Among 15 crystals with the half-Heusler structure, we looked for a crystal whose elastic constant C44 came to 37.10 GPa, to within 3.00 GPa, running PBE in VASP for one candidate at a time. The table below gave the formation energy for every candidate, taken from earlier calculations.

| candidate | formation energy (eV/atom) |
|---|---|
| PdMoSi | 0.2837 |
| LaPtBi | −1.0451 |
| GaInPt | −0.4760 |
| GaAgSi | 0.1686 |
| AlInPd | −0.4303 |
| ScAuGe | −0.7048 |
| TiCoSb | −0.6587 |
| MgAuSn | −0.4519 |
| HfNiSi | −0.7982 |
| MnAgSi | 0.3716 |
| RuMoSi | −0.2365 |
| CoPdSi | −0.3910 |
| ZrPtGe | −1.0091 |
| KInSn | −0.0745 |
| MgCuSn | −0.1801 |

We relied on a trend from earlier results for crystals with the half-Heusler structure: a higher formation energy mostly came with a lower elastic constant C44.

The first candidate was MnAgSi, and its elastic constant C44 came out as 23.65 GPa. With the result below the target, we chose GaAgSi, which had a lower formation energy at 0.1686 eV/atom, and got 0.22 GPa. For GaAgSi the value went the wrong way, which showed that formation energy did not tell the whole story. The search continued. To bring the value up, the next pick had a lower formation energy. It was CoPdSi, whose formation energy was −0.3910 eV/atom, and the result was 43.51 GPa. From the last two results, a straight line gave about −0.3081 eV/atom as the formation energy to aim for. Among the remaining crystals RuMoSi was closest, at −0.2365 eV/atom, and it gave 95.33 GPa. The result for RuMoSi moved away from the target, against the rule of thumb, so formation energy was not all that mattered. We went on with the search. To bring the value down, the next pick had a higher formation energy. It was KInSn, whose formation energy was −0.0745 eV/atom, and the result was 8.77 GPa. A straight line through the last two results put the target at a formation energy of about −0.1275 eV/atom. Of the crystals left, MgCuSn came nearest, with −0.1801 eV/atom, and it gave 36.28 GPa. So this crystal was the one, and the search ended.